Finding a crystal with a chosen density among crystals that contain titanium

The task is to find a crystal among 12 crystals that contain titanium whose density is 6.7 g/cm³. A deviation of 0.2 g/cm³ is allowed. We calculate one candidate after another with PBE in CP2K. The following table gives the known mean atomic mass of every candidate.

| candidate | structure | mean atomic mass (u) |
|---|---|---|
| TiMoSe4 | Imma | 76.62 |
| HfTiMo2 | P2/m | 104.56 |
| HfTiPb2O6 | P4mm | 73.68 |
| TiCoAs | half-Heusler | 60.57 |
| ZrHf2TiO8 | I-4 | 52.01 |
| Ti2ZnCdO6 | R3 | 36.95 |
| TiCrC2 | R-3m | 30.97 |
| Ti2RuSeS2 | C2 | 56.65 |
| Ti2PdSi3 | C222 | 47.73 |
| TiVO3 | R3c | 29.36 |
| Hf2TiTaNbC5 | Imm2 | 73.88 |
| NaLaZrTiO6 | P2/m | 39.70 |

We know something about crystals that contain titanium from earlier results. Their mean atomic mass and density mostly rise together. So a candidate with a higher mean atomic mass likely has a higher density.

We start with HfTiMo2. The result is 10.1 g/cm³. The last result is too high. We therefore try TiCoAs, whose mean atomic mass of 60.57 u is lower. This gives 6.8 g/cm³. This crystal meets the tolerance. The search ends after two runs.